The question is at which pressure the mean nearest-neighbour distance of TlBiSe2 (R-3m) comes to 3.014 Å, within 0.005 Å. It was answered by calculations with MACE-MPA-0 using MACE. Only the values 0, 1.5, 3 and 6 GPa can be sampled in the calculations.

The calculation at 1.5 GPa, the first of the series, gave 3.039 Å.

Because pressure usually brings the atoms closer together, a value that is too high indicates on which side the next setting should lie. Accordingly, 3 GPa was tried, with a result of 3.011 Å.

This meets the target of 3.014 Å: at 3 GPa, 3.011 Å is obtained. The search required two runs.

Interpolation between the runs places exactly 3.014 Å at about 2.84 GPa.